**Searching crystals that contain selenium for a crystal with a target band gap**

This search looks through 11 crystals that contain selenium for a band gap of 1.279 eV, within 0.090 eV. I ran HSE03 calculations in VASP for one candidate after another. All structures used here had first been relaxed with r2SCAN. Known mean atomic mass of the candidates:

| candidate | structure | mean atomic mass (u) |
|---|---|---|
| Na2Se2S | Cmc2_1 | 47.2 |
| Hg5TeSeS3 | Imm2 | 130.6 |
| Zn5TeSe2S2 | I-4m2 | 67.7 |
| Hg4TeSe2S | Cm | 140.0 |
| Sn3Te2Se | I4/mmm | 115.1 |
| ZnCu2GeSe4 | I-4 | 72.6 |
| ZnCd4HgSe5S | P1 | 95.2 |
| MgScSe2I | I-4m2 | 70.8 |
| Sr2PdSe3 | Immm | 86.4 |
| ScCuSeS | Pmm2 | 54.9 |
| ZnSe | wurtzite | 72.2 |

Earlier results for crystals that contain selenium link the two properties: a higher mean atomic mass mostly means a smaller band gap. I pick the candidate accordingly.

1. I started with ZnSe and obtained 2.274 eV.
2. To bring the value down, I picked ZnCd4HgSe5S, with a higher mean atomic mass (95.2 u), and got 1.220 eV.

That matches the target of 1.279 eV within the tolerance, so this is the crystal I was after.